# MnZnTe2 (Cm): finding the biaxial strain in the (010) plane that gives the wanted density

This page records a search for the biaxial strain in the (010) plane that brings the density of MnZnTe2 (Cm) to 4.88 g/cm³ (tolerance 0.01 g/cm³), using MACE-MPA-0 in MACE. The only settings available for runs are -0.75, 0, +0.75 and +1.5 %.

I began with 0 % and got 4.96 g/cm³.

The result so far is too high. Since stretching a crystal usually lowers its density, I moved to +0.75 %, which gives 4.92 g/cm³.

A straight line through the last two runs reaches the target at about +1.50 %. The nearest setting available is +1.5 %, which gives 4.88 g/cm³.

This lies within the tolerance, which ends the search after three runs.

I have put every run from the steps above into the following table, in the order they were made.

```
strain (%)  density (g/cm³)
0                      4.96
0.75                   4.92
1.5                    4.88
```